Selecting among crystals that contain arsenic by isotopically pure lattice thermal conductivity at 300 K

Which of 11 crystals that contain arsenic has an isotopically pure lattice thermal conductivity at 300 K of 32.8 W/(m K), within 1.0 W/(m K)? We answer this by calculating the isotopically pure lattice thermal conductivity at 300 K of one candidate after another with PET-OMat-S+D3(BJ) in UPET. Below, each candidate is listed with its known mean atomic mass.

```
candidate   structure  mean atomic mass (u)
Ga7Sb3As4         R3m                    82
Ga5AsP4          Imm2                    55
AlGaIn2As4      P-4m2                    78
Al5AsP4          Imm2                    33
Al2GaAsP2       I-4m2                    43
B6As             R-3m                    20
Ga2AsP          P-4m2                    61
Al2BAs3          P3m1                    48
GaAlAs2          P3m1                    62
GaAs         wurtzite                    72
Al2InAs3        I-4m2                    66
```

Earlier results for crystals that contain arsenic show that those with a higher mean atomic mass mostly have a lower isotopically pure lattice thermal conductivity at 300 K. This guides the choice of candidates.

Ga2AsP is calculated first and gives an isotopically pure lattice thermal conductivity at 300 K of 36.3 W/(m K).

To lower the result, we select GaAlAs2, with a higher mean atomic mass of 62 u. Its value is 35.9 W/(m K).

This is above the target, so a crystal with a higher mean atomic mass is next: GaAs, with 72 u. It gives 32.6 W/(m K).

This crystal meets the target, and no further candidates are examined.